### Screening of crystals that contain tin for minimum direct gap

The search seeks, among 8 crystals that contain tin, one with a minimum direct gap of 5.81 eV to within 0.08 eV, calculating each candidate in turn with HISS in the unnamed plane-wave code. Structures had previously been relaxed with HSE06.

The table lists the known mean atomic mass of every candidate.

| candidate | structure | mean atomic mass (u) |
|---|---|---|
| BeAg2SnS4 | I-4 | 59 |
| SnPb6S7 | R-3m | 113 |
| Sr2SnO4 | Cmce | 51 |
| SnPb6Te7 | R-3m | 161 |
| SnPb6Se7 | R-3m | 137 |
| Sn2Te5 | C2/m | 125 |
| Cd2SiSnP4 | I-4 | 62 |
| CdSn4Se5 | I4/m | 98 |

Candidates are selected according to a trend among crystals that contain tin: earlier results show that a higher mean atomic mass mostly goes with a smaller minimum direct gap.

Cd2SiSnP4 is taken first and gives 2.39 eV. Since the value is too low, Sr2SnO4 follows, with its lower mean atomic mass of 51 u. The result is 5.80 eV. It is thus the crystal sought, found after two runs.